**Searching crystals of space group Pmm2 for a target maximum zone-centre phonon frequency without LO shift**

The runs below search 9 crystals of space group Pmm2 for one with a maximum zone-centre phonon frequency without LO shift of 379.15 cm⁻¹, within 20.00 cm⁻¹. Candidates are taken in turn, and each is calculated with PBEsol in the unnamed code. Earlier calculations supply the mean nearest-neighbour distance of the candidates, and the table below gathers these values.

```
candidate   mean nearest-neighbour distance (Å)
Ta2SiC                                    2.342
GaIn5SbP5                                 2.535
CdHgTeSe                                  2.698
Ta2WMoP4                                  2.471
La2Al3Sn                                  2.818
BaZr2PbO6                                 2.177
PtRhMo2                                   2.713
ZrHfTi2N4                                 2.167
In6Sb3AsP2                                2.675
```

Since earlier results for crystals of space group Pmm2 show that those with a larger mean nearest-neighbour distance mostly have a lower maximum zone-centre phonon frequency without LO shift, the mean nearest-neighbour distance served as a guide in choosing the next candidate.

The first candidate is Ta2SiC, which gives 608.64 cm⁻¹.

To bring the value down, the search turns to In6Sb3AsP2, which has a larger mean nearest-neighbour distance of 2.675 Å. Its result is 288.42 cm⁻¹.

A linear estimate from the last two results suggests a mean nearest-neighbour distance of about 2.581 Å. Among the crystals not yet calculated, GaIn5SbP5 is the closest, at 2.535 Å, and its result is 327.14 cm⁻¹.

Being below the target, this calls for a smaller mean nearest-neighbour distance. The next candidate is therefore Ta2WMoP4, whose mean nearest-neighbour distance of 2.471 Å leads to 427.47 cm⁻¹.

The search therefore closed without finding a suitable crystal. Both the rule that guided it and the values obtained so far suggest a mean nearest-neighbour distance between 2.471 Å and 2.535 Å, yet none of the candidates still untried lies within those bounds. The value for Ta2WMoP4, 427.47 cm⁻¹, was the closest one reached.